### Finding the biaxial strain in the (010) plane that gives In3Pd5 (Pbam) a chosen strain normal to the plane

The aim here is a strain normal to the plane of 0.970 % for In3Pd5 (Pbam), to within 0.100 %, by adjusting the biaxial strain in the (010) plane. Each trial is a calculation with PBE in VASP. Only the following settings can be computed: -1, -0.5, +0.5 and +1 %.

The first run, at +0.5 %, gives −0.485 %.

The value so far is too low. Since a crystal that is stretched in a plane usually gets thinner across it, the next setting to try is −1 %, on the side this points to. It gives 1.009 %. The value now falls within the accepted range around the target, so the search is complete after two runs.